## Finding the thickness of a film with (100) faces that gives HfTiN (Cmmm) the wanted work function

The aim here is to find the thickness of a film with (100) faces at which HfTiN (Cmmm) has a work function of 3.638 eV, within 0.004 eV. The calculations use PBEsol in VASP. We only have calculations at 3.5, 6.9, 10.4 and 13.9 Å, so those are the settings to choose from.

A first calculation at 13.9 Å comes out at 3.616 eV.

At the end of the range, the first run gave a value that is too low. That leaves settings on one side only. Next is 6.9 Å, which gives 3.647 eV.

Somewhere between 6.9 Å and 13.9 Å the target is reached. A run at 10.4 Å, in that range, gives 3.636 eV.

This lands within the tolerance around the target of 3.638 eV, so no further runs are needed.